Target: a minimum direct gap of 1.122 eV, within 0.080 eV. Candidates: 9 crystals that contain arsenic. Each is calculated in turn with HLE17 in VASP. Before these calculations, each structure was relaxed with r2SCAN. The table lists the known mean atomic mass for each candidate.

| candidate | structure | mean atomic mass (u) |
|---|---|---|
| Al3In2As3P2 | R3m | 60 |
| Al4AsP3 | Amm2 | 34 |
| Al3GaInAs5 | R3m | 64 |
| AlInAsP | P3m1 | 62 |
| AlAs | P4_2/mnm | 51 |
| AlIn2SbAs2 | Cm | 88 |
| Al2GaBiAs2 | I-4m2 | 80 |
| Al3Ga2As4P | Imm2 | 55 |
| B2AsP | Cm | 32 |

Earlier results for crystals that contain arsenic suggest that a higher mean atomic mass usually comes with a smaller minimum direct gap. The search uses this. The search starts with Al2GaBiAs2, which gives 0.376 eV. Too low. Next comes Al3GaInAs5, with a lower mean atomic mass of 64 u. Result: 0.736 eV. A straight line through the last two results puts the target at a mean atomic mass of about 47 u. AlAs comes nearest among those left, at 51 u, and gives 2.457 eV. Too high. Next comes AlInAsP, with a higher mean atomic mass of 62 u. Result: 1.112 eV. A match. Search finished after four runs.